## Determination of the thickness of a film with (10-10) faces at which NiRu (R-3m) attains a target density of states near the Fermi level

It was to be determined at which thickness of a film with (10-10) faces the density of states near the Fermi level of NiRu (R-3m) comes to 1.719 states/eV per atom within 0.020 states/eV per atom. Calculations were performed with CP2K at the PBE level. Structural relaxation had been performed with PBEsol before the calculations reported here. For this search, computations are limited to the settings 3.7, 4.5, 5.2 and 6 Å.

The starting point was 3.7 Å, for which 2.015 states/eV per atom was found. A value above the target was obtained in the first run, which used a setting at one end of the range. The search is therefore continued on the one remaining side, with 5.2 Å. The result is 1.871 states/eV per atom.

Although the change was in the right direction, it was insufficient. A run at 6 Å, further on, yielded 1.706 states/eV per atom. The target of 1.719 states/eV per atom is thus met within the tolerance, and the search is ended after three runs.